### Volume per atom of WC (P-6m2) as a function of biaxial strain in the plane normal to [001]

The question is: what biaxial strain in the plane normal to [001] brings the volume per atom of WC (P-6m2) to 10.14 Å³, to within 0.03 Å³? The calculations use PBEsol in the unnamed code. For this question, the set of allowed settings is fixed: -1.5, -1, 0, +2 and +3 %.

The first setting tried is +2 %, which gives 10.63 Å³. At this point the result is too high. It is known that stretching a crystal usually gives it more volume. Applying this, the next setting is −1 %, and the run gives 10.12 Å³. No further runs are needed, because this value is within the tolerance. In total, the search took two runs. If we interpolate between the runs, the setting for exactly 10.14 Å³ is about −0.882 %.